WS3 (P-42_1m): lattice parameter a against pressure

For WS3 (P-42_1m), the lattice parameter a is to be brought to 10.764 Å within 0.030 Å by choosing the pressure. Runs use PBE+D3(BJ) in VASP. No setting other than 0, 0.5, 1 and 2 GPa can be run.

A first run is made at 0 GPa. It gives 11.329 Å. The value so far is too high. Since pressure usually shortens the lattice parameters, the next setting is 1 GPa, on the side this points to. It gives 10.982 Å. Drawing a straight line through the last two results puts the target near 1.63 GPa. At 2 GPa, the nearest available, the value is 10.771 Å. That meets the target of 10.764 Å within the tolerance, so no further runs are needed.